Among 12 crystals of four elements, the aim is to find one whose minimum direct gap equals 0.51 eV to within 0.08 eV. Candidates are calculated one after another with r2SCAN in VASP 6.6.1. The following table reports the formation energy of each candidate from earlier calculations.

```
candidate          formation energy (eV/atom)
AlCoBi2O6 (R3)                         -1.771
HfZnCu2S4 (I-4)                        -0.961
CaMg2CdO4 (Cm)                         -2.445
Mg3TeSeS (P3m1)                        -1.355
AlGa2In3As6 (Cm)                       -0.429
ScAgTeS (Pmm2)                         -1.064
Sc2CuAgO4 (P-6m2)                      -2.576
Sr2NbBiO6 (I4/m)                       -2.706
CaZrNi2Sb2 (R3m)                       -0.812
TaAl2BiO8 (P2)                         -2.572
Al2GaPN2 (Cm)                          -0.901
LuYSi2O7 (C2/m)                        -3.538
```

Among crystals of four elements, a higher formation energy mostly goes with a smaller value of minimum direct gap, according to earlier results. The search makes use of this.

1. The first candidate is LuYSi2O7, with a minimum direct gap of 5.34 eV.
2. The result lies above the target. The search therefore moves to AlGa2In3As6, whose formation energy is higher at -0.429 eV/atom, and obtains 0.47 eV.

With this result the search for a crystal matching 0.51 eV is complete.